Calculations at the PBE level with VASP were used to find the biaxial strain in the (100) plane for which the mean nearest-neighbour distance of Ti3NbO8 (P2/m) equals 1.9602 Å to within 0.0010 Å. The search is limited to the values -3, -1.5, 0, +1.5 and +3 %, at which calculations can be performed.

A first run at 0 % gave 1.9836 Å.

The value obtained so far was too high. Since stretching a crystal usually moves its atoms apart, the search moved to −3 %, which gave 1.9607 Å.

This is within the tolerance, and the search was therefore ended.